We want to know at which biaxial strain in the (0001) plane the minimum optical phonon frequency of Zn2Cd2SeS3 (P3m1) comes to 31.2 cm⁻¹, allowing a deviation of 0.1 cm⁻¹. Calculations with PET-OMAD-S in UPET 0.3.1 give the answer. The set of allowed settings is limited to -1.5, 0, +1.5 and +3 %.

As a starting point, we take 0 %. The result is 29.3 cm⁻¹. The result lies too low. One point alone does not show the trend, so we add a run at -1.5 %, which yields 22.8 cm⁻¹. The value moved in the wrong direction, so we try +3 %, on the opposite side. It gives 31.5 cm⁻¹. Between 0 % and +3 %, the value passes the target. So the next run is at +1.5 %, and it yields 31.2 cm⁻¹. With 31.2 cm⁻¹ at +1.5 %, the target is reached, and the search is complete.